Our goal is a band gap of 2.285 eV, within 0.100 eV, among 11 crystals of 5 elements. We compute the band gap of one candidate after another with HSE06 in VASP. The calculations start from crystal structures that PBEsol has already relaxed. The mean atomic mass is known for all candidates. The table collects it.

```
candidate       structure  mean atomic mass (u)
SnPbSb2Cl2O4         Amm2                 70.43
ZnHgSeSO8              Pm                 42.08
Mg2Cd2TeSeS2           Pm                 68.02
Na6Te2ClO8F         Fm-3m                 31.98
Zr2Zn2CuAg3Se8         C2                 83.26
CaMgZn2Sn2Se8          C2                 76.02
BaSr2TiWO8            R3m                 51.71
CsRbTl2BrCl5         Imm2                 88.43
LuY3Si6N8O6            Cm                 34.09
Cu4Hg2GeSnTe8        Amm2                116.72
BaSrZrHfO6          F-43m                 59.07
```

Earlier results on crystals of 5 elements point to a trend: where the mean atomic mass is higher, the band gap is mostly smaller. This trend guides the choice.

We start with BaSrZrHfO6, whose band gap comes out at 5.009 eV. That is too high, so we turn to a crystal with a higher mean atomic mass: CsRbTl2BrCl5, with 88.43 u. It gives 1.327 eV. A straight line through the last two results puts the target at a mean atomic mass of about 80.79 u. Of the candidates left, Zr2Zn2CuAg3Se8 comes nearest (83.26 u), and it gives 1.751 eV. Joining the last two results with a straight line, we expect the target near a mean atomic mass of 76.75 u. The nearest candidate left is CaMgZn2Sn2Se8, with 76.02 u. It yields 2.293 eV. The result lies within the tolerance of the target, which makes this the crystal we seek.